Screening crystals that contain chromium by maximum zone-centre phonon frequency without LO shift

Candidates: 9 crystals that contain chromium. Target maximum zone-centre phonon frequency without LO shift: 490.24 cm⁻¹, within 9.00 cm⁻¹. Method: LDA in CP2K, one candidate at a time.

The volume per atom of every candidate is known from earlier calculations. It is listed below.

```
candidate,structure,volume per atom (Å³)
Cr2Tl,I4/mmm,14.347
CrSe2,P6_3/mmc,17.913
Cr2SbIBr2,Pmm2,25.118
Cr3Ge2,P-6m2,13.026
CrBO3,R-3c,8.291
CrSi2,P6_422,11.272
Cr2BiIBr2,Pmm2,25.811
CrAgTeSe,R3m,21.993
Cr2AsIBr2,Pmm2,23.714
```

Among crystals that contain chromium, a larger volume per atom mostly goes with a lower maximum zone-centre phonon frequency without LO shift. Earlier results show this. The choice of candidate follows it.

1. The opening candidate, CrAgTeSe, yields 259.60 cm⁻¹.
2. The value lies below the target. A candidate with a smaller volume per atom is needed. Cr2Tl, at 14.347 Å³, gives 338.54 cm⁻¹.
3. This undershoots. The search turns to CrSi2, whose volume per atom is smaller at 11.272 Å³. The result is 489.48 cm⁻¹.

This crystal fits the requirement. No further candidates are needed.